Among 11 crystals of space group Pmm2, the search looks for a Debye temperature of 181.5 K, within 10.0 K. Each candidate is calculated in turn with MACE-MPA-0+D3(BJ) in MACE.

Candidates and their mean nearest-neighbour distance, known from earlier calculations:

| candidate | mean nearest-neighbour distance (Å) |
|---|---|
| Zn2Cd2GePbO8 | 2.0199 |
| Li2TaNbO6 | 1.9420 |
| Hg8Te6SeS | 2.7248 |
| KLaHf2O6 | 2.1861 |
| Al2Ga4Sb3P3 | 2.4464 |
| ZnCdHg2Te4 | 2.7430 |
| SrSn2PbO6 | 2.1612 |
| CaZn3O4 | 2.0208 |
| TaNb3Sb4 | 2.7785 |
| SrHgPBr | 2.7631 |
| Al2In2Sb3P | 2.5628 |

Guide for crystals of space group Pmm2, from earlier results: a larger mean nearest-neighbour distance mostly comes with a lower Debye temperature. For Li2TaNbO6, the first candidate, the result is 482.6 K. The result exceeds the target, so the search moves to a larger mean nearest-neighbour distance: SrHgPBr (2.7631 Å) yields 180.2 K. That matches the target of 181.5 K, so this is the crystal sought. The search ends after two runs.